Target: a formation energy of -0.405 eV/atom, within 0.100 eV/atom, among 12 crystals of space group P4mm. Candidates are computed one by one using SevenNet-l3i5 in SevenNet 0.13.0.

The mean nearest-neighbour distance of each candidate is known from earlier calculations and listed below.

| candidate | mean nearest-neighbour distance (Å) |
|---|---|
| NaNbO3 | 2.05 |
| Mn3GaCo3Pb | 2.49 |
| InCuO2 | 2.06 |
| Sr2TiSnO6 | 2.11 |
| PdRu2Si3 | 2.38 |
| TiPbSO2 | 2.15 |
| CaZrO3 | 2.11 |
| Ba3ZrTi2O9 | 2.17 |
| Nb2V2SiGe | 2.58 |
| ScTaFeCo | 2.63 |
| Mn3In2Re3C2 | 2.14 |
| Mn3GaCo3Sn | 2.44 |

Following earlier results for crystals of space group P4mm, in which a larger mean nearest-neighbour distance mostly came with a higher formation energy, the choice is made accordingly.

The first candidate is Mn3GaCo3Sn, with a formation energy of -0.006 eV/atom. Since the value is too high, we pick PdRu2Si3 with its smaller mean nearest-neighbour distance (2.38 Å) and obtain -0.445 eV/atom. The target, -0.405 eV/atom, is met within tolerance, so the search ends with this crystal after two runs.